Target: lattice parameter a of Li2TaNbO6 (Fm-3m) equal to 7.82 Å ± 0.01 Å, varying the pressure. Method: PBEsol, run in VASP 6.6.1. The set of permitted settings is restricted to 0, 2.5, 5, 7.5 and 10 GPa.

At 0 GPa the calculation yields 7.86 Å. Present result: too high. Relevant relation: pressure usually shortens the lattice parameters. Next setting: 5 GPa. Result at 5 GPa: 7.79 Å. A straight line through the last two runs reaches the target at about 2.9 GPa. The nearest available setting is 2.5 GPa, which gives 7.82 Å. The tolerance is met, and no further runs are needed. The search took three runs.